### Search for a target Debye temperature among crystals of space group P31m that contain nitrogen

We search 10 crystals of space group P31m that contain nitrogen for a Debye temperature of 852 K, within 20 K, calculating one candidate at a time with PET-MAD-S 1.6 in UPET 0.3.1.

The following table gives each candidate with its mean nearest-neighbour distance, taken from earlier calculations.

```json
[
  {"candidate": "Al5GaN6", "mean nearest-neighbour distance (Å)": 1.89},
  {"candidate": "Ga6AsN5", "mean nearest-neighbour distance (Å)": 1.99},
  {"candidate": "Al3Ga2BN6", "mean nearest-neighbour distance (Å)": 1.77},
  {"candidate": "Al2GaB3N6", "mean nearest-neighbour distance (Å)": 1.65},
  {"candidate": "Zr3Hf3CN5", "mean nearest-neighbour distance (Å)": 2.28},
  {"candidate": "Sc5AlN6", "mean nearest-neighbour distance (Å)": 2.05},
  {"candidate": "Zr3Hf3C5N", "mean nearest-neighbour distance (Å)": 2.31},
  {"candidate": "TaNbN", "mean nearest-neighbour distance (Å)": 2.15},
  {"candidate": "YIn5N6", "mean nearest-neighbour distance (Å)": 2.17},
  {"candidate": "AlB5P5N", "mean nearest-neighbour distance (Å)": 1.84}
]
```

Earlier results for crystals of space group P31m that contain nitrogen show that those with a larger mean nearest-neighbour distance mostly have a lower Debye temperature. This trend guides the choice of candidates.

For the first candidate, YIn5N6, the Debye temperature comes out as 361 K. The result falls short of the target. The next candidate therefore has a smaller mean nearest-neighbour distance: Al3Ga2BN6 (1.77 Å), which gives 859 K. The crystal matches the target value 852 K within the tolerance, which ends the search.